This search looks for a crystal among 13 point defects in crystals that contain barium whose defect formation energy comes to -1.04 eV, to within 0.20 eV. Each is calculated in turn with SevenNet-l3i5 in SevenNet 0.13.0.

For each candidate, maximum shift of a host atom is already known from earlier calculations:

```
candidate,crystal structure,defect,max. shift of a host atom (Å)
BaZrO3,cubic perovskite,"Ba vacancy, cell of 39 atoms",0.1
BaIBr,–,"I vacancy, sheet, cell of 35 atoms",0.4
BaB6,R-3m,"B vacancy, +3% biaxial strain in the (111) plane, cell of 27 atoms",0.2
BaSrNb2O6,P4/mmm,"O vacancy (site 3 of 3), cell of 29 atoms",0.1
Ba2TiSnO6,Amm2,"O vacancy (next to 1 Ti), cell of 29 atoms",0.4
BaSrZn2Ge2,P-6m2,"Ba vacancy, cell of 23 atoms",0.1
Ba3NaN,P6_3/mmc,"B interstitial, cell of 31 atoms",0.7
BaZnAsF,P4/nmm,"Zn vacancy, cell of 31 atoms",0.2
BaSrTa2O6,P4/mmm,"O vacancy (site 2 of 3), cell of 29 atoms",0.1
Ba3Se2S,P-6m2,"Se interstitial, cell of 37 atoms",1.3
BaZnPF,P4/nmm,"P-on-Zn antisite, cell of 32 atoms",0.3
Ba2In2O5,Ima2,"In vacancy (6-fold site), cell of 35 atoms",0.4
Ba2LuCu3O6,P4/mmm,"Lu interstitial, cell of 49 atoms",0.8
```

Earlier results for point defects in crystals that contain barium show that a larger maximum shift of a host atom mostly comes with a lower defect formation energy. This guides the choice of candidate.

First candidate: the Ba vacancy in BaSrZn2Ge2. Defect formation energy: 2.45 eV. Result too high. Next candidate the I vacancy in BaIBr, maximum shift of a host atom 0.4 Å, larger than before. Result 1.76 eV. This is too high, so a crystal with a larger maximum shift of a host atom comes next: the Lu interstitial in Ba2LuCu3O6, whose maximum shift of a host atom is 0.8 Å. It gives -1.09 eV. That matches the target of -1.04 eV, so this crystal is the answer. Search closed after three runs.